## Choosing among crystals of space group Cm to match a set formation energy

Using PBE+D3(BJ) in the unnamed plane-wave code, we look through 11 crystals of space group Cm one by one for a formation energy of −1.1065 eV/atom, within 0.0400 eV/atom. Earlier calculations give the following volumes per atom for the candidates.

| candidate | volume per atom (Å³) |
|---|---|
| ZrHf2Se2S4 | 22.629 |
| Ta2PdP3F3 | 15.960 |
| NbWS4 | 17.810 |
| Ga8Se7S | 24.071 |
| Al2PBr | 25.894 |
| BiSb3Te3Se2S | 29.238 |
| WSnTe2S2 | 23.492 |
| TaSn2SeS5 | 22.910 |
| In8Se7S | 28.916 |
| Zr2CdHgP3Cl3 | 22.564 |
| Bi3SbTe3Se3 | 30.416 |

Among crystals of space group Cm, a larger volume per atom has mostly gone with a higher formation energy in earlier results. We use this to choose the next candidate.

A first calculation, for TaSn2SeS5, yields a formation energy of −0.6706 eV/atom. This is above the target, so we move to a crystal with a smaller volume per atom, namely NbWS4 (17.810 Å³), which gives −1.0661 eV/atom. The last two results, taken on a straight line, reach the target at a volume per atom of approximately 17.289 Å³. The candidate closest to this value is Ta2PdP3F3 (15.960 Å³), for which the result is −1.1257 eV/atom. That matches the target of −1.1065 eV/atom, and the search stops after three runs.